For MgGeN2 (P3m1), we look for the biaxial strain in the (0001) plane that brings the minimum optical phonon frequency to 123 cm⁻¹, allowing a tolerance of 1 cm⁻¹. Each run is a MACE-MPA-0+D3(BJ) calculation in MACE. For this question, results are available only for -2.25, -1.5, -0.75 and 0 %.

A first run at 0 % gives a value of 146 cm⁻¹. Too high at the first, end-of-range setting. That leaves settings on one side only. The next, −1.5 %, gives 131 cm⁻¹.

A linear estimate from the last two runs points to about −2.30 %. The nearest setting we can use is −2.25 %, and it gives 122 cm⁻¹. This value is close enough to the target, so the search is finished.

To close, the runs are set out below in the sequence in which they were done.

```
strain (%),min. optical phonon at Γ (cm⁻¹)
0,146
-1.5,131
-2.25,122
```